Determination of the pressure that sets the density of CeCu2Si2 (I4/mmm)

Question: at which pressure does the density of CeCu2Si2 (I4/mmm) reach 7.034 g/cm³, within 0.030 g/cm³? Calculations with r2SCAN in VASP are used to answer it. Only the settings 0, 4, 8 and 12 GPa are accessible to the calculations.

Run 1 is made at 12 GPa. Result: 7.223 g/cm³.

So far the result is too high. It is known that pressure raises the density. The next setting is therefore 8 GPa, and it yields 7.053 g/cm³. That lies within the tolerance, so no further run is needed. Total: two runs.